Target: a density of 6.1 g/cm³ ± 0.4 g/cm³, among 13 crystals of two elements. Each density is calculated individually with BLYP+D3(BJ) in the unnamed plane-wave code.

The candidates and their known mean atomic masses are listed here.

| candidate | structure | mean atomic mass (u) |
|---|---|---|
| CdSe | rock salt | 95.69 |
| MgO | P6_3/mmc | 20.15 |
| InPd | CsCl type | 110.62 |
| Al2O3 | P-3m1 | 20.39 |
| KBr | rock salt | 59.50 |
| AlIr | CsCl type | 109.60 |
| HgTe | P3_221 | 164.09 |
| LuH2 | fluorite | 59.00 |
| TaN | WC type | 97.48 |
| SnO | P4/nmm | 67.35 |
| CdS | zinc blende | 72.23 |
| HfB2 | P6/mmm | 66.70 |
| AlRu | CsCl type | 64.03 |

In earlier results for crystals of two elements, the density is mostly higher where the mean atomic mass is higher. The search relies on this within these crystals.

The first candidate is HgTe, with a density of 8.9 g/cm³.

Above the target, so the search turns to a lower mean atomic mass. InPd, at 110.62 u, yields 10.6 g/cm³.

InPd goes against the rule of thumb: its result is further from the target, so other factors besides the mean atomic mass matter. Since the value is too high, we choose SnO, whose mean atomic mass is lower at 67.35 u. The result is 6.2 g/cm³.

It is the crystal that was looked for, found after three runs.